For MgGeN2 (R3m), the mean nearest-neighbour distance depends on biaxial strain in the (0001) plane. Which value gives 1.8984 Å, within 0.0010 Å? PBE calculations in VASP decide. We may pick from -1.5, -0.75, 0, +0.75 and +1.5 %. No other setting can be run.

At 0 %, the first run gives 1.9050 Å. We know that stretching a crystal usually moves its atoms apart. The current value is too high. This points to −1.5 % as the next setting. The result is 1.8931 Å. A straight line through the last two runs reaches the target near −0.83 %. The closest available setting is −0.75 %. It gives 1.8990 Å. The result matches 1.8984 Å within the tolerance. We stop here.